The aim is to find the strain along [001] under uniaxial stress at which Si3SnO8 (P2/m) has a volume per atom of 8.912 Å³, to within 0.005 Å³. Calculations were carried out with PET-OMAD-S in UPET. The setting may take the values -1.5, -0.75, 0, +0.75 and +1.5 % and no others.

The value obtained at 0 %, the starting point, is 8.867 Å³. So far the value is too low. It is known that stretching a crystal usually gives it more volume. The search therefore continues with +1.5 %, and the result is 8.915 Å³. The tolerance is satisfied with this run, which concludes the search after two runs. By interpolation between the calculated points, the value 8.912 Å³ corresponds to approximately +1.406 %.